CuAg (R-3m): finding the strain along [0001] under uniaxial stress that gives the wanted density

We want the density of CuAg (R-3m) to be 9.913 g/cm³, give or take 0.006 g/cm³. The setting we change is the strain along [0001] under uniaxial stress. Each run is a PBEsol calculation in GPAW. Pick from -1.5, -0.75, 0, +0.75 and +1.5 %. Those are the only settings we can run.

Our first setting is 0 %. It gives 9.984 g/cm³. With the value too high, we look to what we know: stretching a crystal usually lowers its density. This points to +0.75 %, which gives 9.949 g/cm³. From the last two runs, a linear estimate puts the target at about +1.52 %. We take +1.5 %, the closest available. It gives 9.913 g/cm³. This is close enough to the target of 9.913 g/cm³, and we stop after three runs.

Here are all the runs from above, in the order in which they were done.

```json
[
  {"strain (%)": 0, "density (g/cm³)": 9.984},
  {"strain (%)": 0.75, "density (g/cm³)": 9.949},
  {"strain (%)": 1.5, "density (g/cm³)": 9.913}
]
```